This section searches 13 crystals that contain tantalum for one with a formation energy of 0.601 eV/atom to within 0.100 eV/atom, calculating the formation energy of each candidate in turn with PBE in GPAW. Values of the volume per atom from earlier calculations are given for each candidate in the table below.

| candidate | structure | volume per atom (Å³) |
|---|---|---|
| TiTa2 | P-3m1 | 17.9 |
| TaAlCuAg | P4mm | 15.6 |
| ScTaSi2O8 | I-4m2 | 10.7 |
| TaNbSi2 | P4/mmm | 17.1 |
| TaNbV2O8 | Pmmm | 11.2 |
| CsNaTa2O6 | P4/mmm | 13.4 |
| TaNbCo4 | F-43m | 12.7 |
| TaNb2P3 | P-3m1 | 16.3 |
| TaNi3 | I4/mmm | 12.4 |
| TaNbBiAs | Imm2 | 20.4 |
| LaTaSi2O8 | I-4m2 | 12.2 |
| Ta4C5 | I4/m | 12.1 |
| TaSnPbC | Pmm2 | 24.3 |

Earlier results for crystals that contain tantalum show that those with a larger volume per atom mostly have a higher formation energy. This guides the choice of candidates.

1. First, TaNi3 is calculated, giving -0.367 eV/atom.
2. Since the result falls short of the target, the search turns to TaAlCuAg, whose volume per atom is larger, at 15.6 Å³. Its result is -0.065 eV/atom.
3. Linear estimate from the last two points: target at a volume per atom of about 22.7 Å³. Closest remaining candidate: TaSnPbC, at 24.3 Å³. Result: 0.569 eV/atom.

TaSnPbC gives 0.569 eV/atom and so meets the target.